The task: find the pressure at which Na4SrTe2F2 (P4/mmm) has a minimum direct gap of 1.299 eV, within 0.030 eV. We calculate with HSE06@PBE in GPAW 26.7.0. The structures come from an earlier relaxation with r2SCAN+D3(BJ). We treat the settings as a discrete list: 0, 1, 2 and 4 GPa. A run at any value outside this list is not possible.

Our first setting is 0 GPa. It gives 1.577 eV. Our first choice is the setting at one end of the range, and the result is too high. Only one side is left to search. We continue with 2 GPa, which gives 1.171 eV.

A linear estimate from the last two runs points to about 1.4 GPa. We run at 1 GPa, the closest setting we have, and get 1.283 eV. That value lies close enough to the target, 1.299 eV, and we stop after three runs.